Picking a crystal from films with (110) faces by its minimum direct gap

Calculations with vdW-DF-cx in SIESTA, one candidate at a time, are used to find which of 8 films with (110) faces has a minimum direct gap of 0.805 eV, allowing 0.100 eV. Earlier calculations already provide the mean nearest-neighbour distance of each candidate, listed in the table below.

```
candidate       crystal structure                     film  mean nearest-neighbour distance (Å)
ZnSnP2(110)                 I-42d                    4.0 Å                               2.4009
LiAlF4(110)                 P-43m                    8.8 Å                               1.7434
Cu2Ag3Cl5(110)                  –  10 Å, Cu at the surface                               2.5209
CaTe(110)                       –   9 Å, Ca at the surface                               3.0679
CaMgTe2(110)                    –   9 Å, Mg at the surface                               2.9414
Li2O(110)            antifluorite                   13.1 Å                               2.0023
AgCl(110)                       –  10 Å, Ag at the surface                               2.7048
GaBi(110)             zinc blende                    4.5 Å                               2.7525
```

Among films with (110) faces, the mean nearest-neighbour distance and the minimum direct gap tend to move in opposite directions in earlier results, so a larger mean nearest-neighbour distance points to a smaller minimum direct gap. This helps decide where to look.

The search starts with GaBi(110), which gives 1.062 eV. Being too high, the result points towards a larger mean nearest-neighbour distance, so CaMgTe2(110) is tried next. Its mean nearest-neighbour distance is 2.9414 Å, and it yields 0.868 eV. CaMgTe2(110) delivers 0.868 eV, within range of 0.805 eV, which brings the search to an end.